Which of the point defects in crystals that contain arsenic meets a target change in volume per atom

The task is to find which of 8 point defects in crystals that contain arsenic has a change in volume per atom of 2.644 %, to within 0.080 %. Calculations with PBE in GPAW give the change in volume per atom of one candidate at a time.

Earlier calculations supply the distance to the site's neighbours for all candidates, and the table below lists them.

| candidate | crystal structure | defect | mean distance to neighbours (Å) |
|---|---|---|---|
| FeAs2 | Pnnm | 25% P | 2.317 |
| Al2Ga3As5 | Imm2 | Zn-doped, cell of 30 atoms | 2.473 |
| GaIn2As3 | I-4m2 | 25% Sn | 2.701 |
| WMoAsP3 | Cm | 16.7% Se | 2.592 |
| Al2In2SbAs2P | Pm | 12.5% Si | 2.553 |
| ZnGeAs2 | I-42d | Cd-doped, cell of 32 atoms | 2.613 |
| Ga3InAs4 | R3m | Si-doped, cell of 32 atoms | 2.468 |
| KAs4ClO6 | P6/mmm | Si-doped, cell of 36 atoms | 1.674 |

The choice follows a trend from earlier results for point defects in crystals that contain arsenic: those with a larger distance to the site's neighbours mostly have a larger change in volume per atom. First in line is Al2In2SbAs2P with 12.5% Si, with a calculated change in volume per atom of −0.228 %. The value lies below the target, and GaIn2As3 with 25% Sn, with a larger distance to the site's neighbours of 2.701 Å, comes next. The calculation yields 2.625 %. This meets the target of 2.644 %, so this crystal is the one sought.